The task is to find, among 11 crystals that contain arsenic, one with a volume per atom of 23.99 Å³ to within 0.40 Å³. Candidates are calculated one by one with SCAN in GPAW.

Each candidate's mean atomic mass, known beforehand, is given in the table below.

| candidate | structure | mean atomic mass (u) |
|---|---|---|
| AlGa4As5 | I-4 | 68 |
| Ga3SbAsP | P3m1 | 73 |
| Ga2AsP | R3m | 61 |
| CaMg2As2 | P-3m1 | 48 |
| Li2Zn2AsP | P-4m2 | 42 |
| In2SbAs | P3m1 | 107 |
| Al2SbAs | P3m1 | 63 |
| AlInAs2 | P3m1 | 73 |
| KSr2AsBr2 | P-6m2 | 75 |
| Ga2SbAs | P3m1 | 84 |
| Al3As2P | I-4m2 | 44 |

The choice is guided by earlier results for crystals that contain arsenic, in which a higher mean atomic mass is mostly accompanied by a larger volume per atom. For CaMg2As2, the first candidate, the volume per atom comes out at 23.26 Å³. With the result below the target, Ga2AsP follows, having a mean atomic mass of 61 u, which is higher. Its result is 21.63 Å³. With Ga2AsP, the search moves away from the target despite the rule of thumb, indicating that more than the mean atomic mass matters. With the result below the target, Ga3SbAsP follows, having a mean atomic mass of 73 u, which is higher. Its result is 23.83 Å³. With the target of 23.99 Å³ met within the tolerance, the search ends here, after three runs, with this crystal.